### Looking through crystals with the rock-salt structure for the right electron mean free path at 300 K

Among 8 crystals with the rock-salt structure, we looked for a crystal whose electron mean free path at 300 K came to 5.3 nm, to within 1.0 nm, running r2SCAN in the unnamed code for one candidate at a time. Here is the density of states at the Fermi level for each candidate, as known from earlier calculations.

```
candidate  DOS at the Fermi level (states/eV per atom)
ZrC                                              0.134
YSe                                              0.503
ZrN                                              0.333
ScSb                                             0.146
YS                                               0.451
ScAs                                             0.108
TiN                                              0.414
TiC                                              0.133
```

Earlier work on crystals with the rock-salt structure had shown that a higher density of states at the Fermi level mostly meant a shorter electron mean free path at 300 K, so we chose accordingly.

The search began with YSe, at 2.6 nm. With the result below the target, we chose TiN, which had a lower density of states at the Fermi level at 0.414 states/eV per atom, and got 3.7 nm. That was too low, so the next crystal had a lower density of states at the Fermi level. It was ZrN, with 0.333 states/eV per atom, and it gave 4.7 nm. That matched 5.3 nm, which made this the crystal we had been after.